## Which share of Ti replaced by Zr gives the band gap we want for Sc4Ti3O12 (R-3)

For Sc4Ti3O12 (R-3) we search for the share of Ti replaced by Zr that gives a band gap of 3.08 eV within 0.02 eV. Each run is a PBE calculation in Quantum ESPRESSO. Calculations can be done at 0, 33.3, 66.7 and 100 %, and at no other setting.

Our first setting is 100 %. It gives 3.90 eV.

Because the first run already used an extreme setting and its value was too high, the search can only move in one direction. We tried 66.7 % next, which gives 3.07 eV. That is close enough to 3.08 eV to count, so the search ends after two runs.